Setting the lattice parameter c of BaO2 (I4/mmm) through the share of Ba replaced by Sr

Which share of Ba replaced by Sr brings the lattice parameter c of BaO2 (I4/mmm) to 6.771 Å within 0.010 Å? SevenNet-l3i5+D3(BJ) runs in SevenNet decide it. Runs are possible only at 0, 25, 50, 75 and 100 %.

Start at 100 %, giving 6.647 Å.

Too low at the first run, which used the outermost setting. The next run therefore uses 50 % and gives 6.772 Å.

That meets the target of 6.771 Å within tolerance after two runs. Search complete.

Interpolated between the runs, the setting for exactly 6.771 Å is about 50.4 %.